Sought: the biaxial strain in the (001) plane at which Ce2GaSb4As (I4mm) has a mean nearest-neighbour distance of 3.072 Å, within 0.006 Å. Calculated with PBEsol in VASP 6.6.1. Calculations can be run at -3.6, -2.4, -1.2 and 0 % only.

A first run at -2.4 % yields 3.038 Å. So far the result is too low, and because stretching a crystal usually moves its atoms apart, the search moves to -1.2 %: 3.075 Å. This meets the target within the tolerance. The search ends after two runs. Interpolation between the runs puts exactly 3.072 Å at about -1.30 %.